Among 11 crystals that contain phosphorus, one is wanted with a band gap of 1.207 eV, give or take 0.200 eV. The band gap comes from HSE06@PBE calculations in GPAW, run for one candidate at a time. The structures used here come from an earlier relaxation with PBEsol.

Below is the mean atomic mass of each candidate, known beforehand.

| candidate | structure | mean atomic mass (u) |
|---|---|---|
| LiCdPO4 | Pnma | 30.62 |
| AlGa3AsP3 | Cm | 50.50 |
| AlInSbP | R3m | 73.63 |
| LiZnP | half-Heusler | 34.43 |
| BPSe4 | I-4 | 59.61 |
| MgAlPO5 | P2_1/c | 20.28 |
| BiPO4 | Cmcm | 50.66 |
| CaIn2P2 | P6_3/mmc | 66.33 |
| ZnSiP2 | I-42d | 38.85 |
| In6AsP5 | P3m1 | 76.56 |
| Ga3As2P | Cc | 65.00 |

For crystals that contain phosphorus, earlier results point to a simple pattern: the mean atomic mass and the band gap tend to move in opposite directions. A higher mean atomic mass mostly means a smaller band gap, and the choice follows from that.

The first crystal calculated is BPSe4. Its band gap is 1.740 eV.

Too high. Moving to a higher mean atomic mass, the next choice is Ga3As2P (65.00 u), which yields 1.777 eV.

The result for Ga3As2P moved away from the target, against the rule of thumb, so the mean atomic mass is not all that counts. The search goes on. Since the result is above the target, a crystal with a higher mean atomic mass comes next. AlInSbP, at 73.63 u, gives 0.729 eV.

From a straight line through the last two points, the target corresponds to a mean atomic mass of roughly 69.69 u. Among the remaining crystals, CaIn2P2 with 66.33 u comes closest. It gives 1.168 eV.

That is close enough to 1.207 eV, which makes this the crystal the search was after.